### Which of the crystals of three elements has the wanted formation energy

The task is to find, among 10 crystals of three elements, one whose formation energy equals -2.5917 eV/atom within 0.1000 eV/atom. Calculations with PBEsol in CP2K 2026.2 are done one candidate at a time. Below, the candidates appear with their known mean atomic mass.

```
candidate         structure  mean atomic mass (u)
TaAlRu2              P4/mmm                 102.5
YTaO4                  P2_1                  55.6
HfRhSi                P-62m                 103.2
CuPtW2                 Pmm2                 156.6
NbSiAs               P4/nmm                  65.3
HfWO4                 I-4m2                  71.1
MnNi6Pt              P4/mmm                  75.3
ScTaO4                  P-1                  48.3
BaSiO3     cubic perovskite                  42.7
SrSnO3               I4/mcm                  50.9
```

Earlier results suggest a rule that holds for crystals of three elements. Where the mean atomic mass is higher, the formation energy is mostly higher as well. We follow this rule in choosing candidates. A first calculation, for MnNi6Pt, gives a formation energy of -0.0774 eV/atom. The value is too high. A lower mean atomic mass is called for, so BaSiO3 comes next (42.7 u). The result is -2.6077 eV/atom. The search is complete after two runs. This is the crystal sought.